SrSb2O6 (P-31m): finding the biaxial strain in the (0001) plane that gives a chosen mean nearest-neighbour distance

We seek the biaxial strain in the (0001) plane at which the mean nearest-neighbour distance of SrSb2O6 (P-31m) comes to 2.0782 Å, within 0.0010 Å. Each run is a calculation with PBE in Quantum ESPRESSO 7.5. The available runs are limited to -3.6, -2.4, -1.2 and 0 %.

A first calculation at 0 % gives 2.0876 Å. At this stage the value is too high. Because stretching a crystal usually moves its atoms apart, the search moves to -2.4 %. The result is 2.0688 Å. The last two runs define a straight line. It meets the target at roughly -1.2 %, so the next run is at -1.2 %. The value is 2.0779 Å. This meets the target of 2.0782 Å within the tolerance. The search stops after three runs.